### Searching crystals of space group I-42d for a desired Debye temperature

Our target is a Debye temperature of 213 K, within 8 K, among 11 crystals of space group I-42d. Candidates are calculated one at a time with PET-OMat-S in UPET.

Earlier calculations give the mean nearest-neighbour distance for every candidate, as summarised in the following table.

```
candidate  mean nearest-neighbour distance (Å)
LiGaS2                                   2.340
LiInSe2                                  2.587
Ga2SnTe                                  2.702
MgHgTe2                                  2.835
MgSiP2                                   2.337
GaAgSe2                                  2.514
LiInTe2                                  2.797
LiGaSe2                                  2.475
MgHgS2                                   2.499
LiGaTe2                                  2.690
ScCuSe2                                  2.490
```

Earlier work on crystals of space group I-42d shows that their mean nearest-neighbour distance and Debye temperature mostly move in opposite directions: a larger mean nearest-neighbour distance tends to mean a lower Debye temperature. This informs our choice. The first candidate is LiInSe2, with a Debye temperature of 196 K. The result falls short of the target, which points to a smaller mean nearest-neighbour distance. We therefore take GaAgSe2 (2.514 Å) and obtain 208 K. This is close enough to 213 K to satisfy the tolerance, and we take this crystal as the result.